The aim is to find, among 12 crystals that contain sulfur, a crystal whose mean nearest-neighbour distance is 2.55 Å within 0.02 Å. We calculate one candidate after another, using PET-OMat-S in UPET 0.3.1.

The table below lists the known mean atomic mass of each candidate.

| candidate | structure | mean atomic mass (u) |
|---|---|---|
| Zr3Hf5S4 | Cm | 107.86 |
| AlInCdTe2S2 | C2 | 81.93 |
| Mg3PbSe2S2 | Cmmm | 62.77 |
| NaVP2S7 | C2 | 32.75 |
| Al4SeC2S | I-4 | 30.37 |
| Zn5Se3S2 | I-4m2 | 62.79 |
| Zn2Hg2Te2SeS | P3m1 | 112.27 |
| MnGa2S4 | I-4 | 46.09 |
| Li12Mn4SO11 | Amm2 | 18.25 |
| MgHg4S5 | I-4m2 | 98.70 |
| TiCrS4 | Cmmm | 38.02 |
| GaInS3 | R3c | 56.14 |

For crystals that contain sulfur, earlier results suggest that the mean nearest-neighbour distance is mostly larger where the mean atomic mass is higher. We let this guide the search.

Starting with AlInCdTe2S2, we get 2.47 Å. Since this falls short, the next candidate should have a higher mean atomic mass. We take MgHg4S5, with 98.70 u, and get 2.56 Å. This crystal meets the target of 2.55 Å within the tolerance, which ends the search after two runs.